# Which biaxial strain in the (001) plane brings AlCoAg (I4mm) to the target mean nearest-neighbour distance?

Using PBEsol in the unnamed plane-wave code, we look for the biaxial strain in the (001) plane at which AlCoAg (I4mm) has a mean nearest-neighbour distance of 2.508 Å, give or take 0.002 Å. The settings we can compute are limited to 0, +1.5, +3 and +4.5 %.

Our first run is at 0 % and gives 2.487 Å. The value so far is too low. Since stretching a crystal usually moves its atoms apart, the next setting to try is +3 %, which gave 2.508 Å. That falls within the tolerance, which finishes the search after two runs.